## Which of the crystals that contain carbon has the wanted net spin moment per atom

Calculations in SIESTA 5.4.2 with PBE give the net spin moment per atom of one candidate at a time. The search covers 12 crystals that contain carbon. The target is 0.36 μB, within 0.04 μB. The geometry was not relaxed here. That step used PBEsol beforehand. The density of states near the Fermi level of every candidate is known from earlier calculations. Here they are.

\begin{tabular}{lrr}
\hline
candidate & structure & DOS within 0.2 eV of the Fermi level (states/eV per atom) \\
\hline
ZrMnC & I-4m2 & 0.820 \\
Ti2Si3Sn2C3 & P3m1 & 0.552 \\
Nb2CrCN2 & Immm & 0.505 \\
Mn6AlCuC2 & P4/mmm & 0.699 \\
Ti4Fe2CN & P-3m1 & 0.592 \\
Mn3In2Ru3C2 & P-4m2 & 0.691 \\
Mn6AlNiC2 & P4/mmm & 0.866 \\
VGeSnC & P3m1 & 0.605 \\
Fe2C & Pnnm & 0.772 \\
CrWCN & I-4m2 & 0.608 \\
Mn3In2Re3C2 & P-4m2 & 0.743 \\
VSi4C5 & P3m1 & 0.188 \\
\hline
\end{tabular}

For crystals that contain carbon, earlier results help. When the density of states near the Fermi level is higher, the net spin moment per atom is mostly larger as well. The choice follows this trend.

Candidate one is Mn3In2Ru3C2. Its calculated net spin moment per atom is 0.62 μB.

The value is above the target. Next is Ti2Si3Sn2C3, with a lower density of states near the Fermi level of 0.552 states/eV per atom. It gives 0.06 μB.

A straight line through the last two results puts the target at a density of states near the Fermi level of about 0.626 states/eV per atom. Of those left, CrWCN comes nearest, at 0.608 states/eV per atom. It gives 0.52 μB.

Linear estimate: density of states near the Fermi level near 0.589 states/eV per atom. Of the remaining crystals, Ti4Fe2CN is closest (0.592 states/eV per atom). The calculation gives 0.20 μB.

Too low. We move to a higher density of states near the Fermi level and pick VGeSnC (0.605 states/eV per atom). The result is 0.36 μB.

The result matches 0.36 μB within the tolerance. The search among the crystals stops here.